## Which strain along [010] under uniaxial stress yields the wanted volume per atom for In4As2PN (Pm)

Runs with PBE in VASP search for the strain along [010] under uniaxial stress that brings the volume per atom of In4As2PN (Pm) to 25.07 Å³, within 0.03 Å³. At -2.4, -1.2, 0, +1.2 and +2.4 % a run is possible, and at no other setting.

Starting at +2.4 % yields 25.18 Å³. So far the result is too high, and stretching a crystal usually gives it more volume. That points to 0 %, which gives 24.91 Å³.

From the last two runs, a linear estimate gives roughly +1.4 %. +1.2 % is the nearest setting on offer, and it yields 25.05 Å³. That is within the tolerance of the target, so the search ends.